Tuning the transverse strain of Cu2HgGeS4 (I-42m) through the strain along [100] under uniaxial stress

To find the strain along [100] under uniaxial stress at which Cu2HgGeS4 (I-42m) attains a transverse strain of 0.37 %, within 0.08 %, we performed a series of PET-MAD-S 1.6 calculations with UPET. Since runs are possible only at -2, -1, +1 and +2 %, the answer is restricted to these values.

The first calculation, at -2 %, gives 0.80 %.

It is known that a crystal that is stretched in one direction usually shrinks across it. As the current result was too high, this pointed to +1 % as the next setting, and the run there gave -0.43 %.

Drawing a straight line through the last two points suggests that the target is reached at roughly -1.0 %. At the nearest available setting, -1 %, the calculation yields 0.38 %.

This is close enough to the target of 0.37 % to fall within the tolerance, which ended the search.

The following table reports each of these runs in turn, following the order in which they were performed.

```
strain (%),transverse strain (%)
-2,0.80
1,-0.43
-1,0.38
```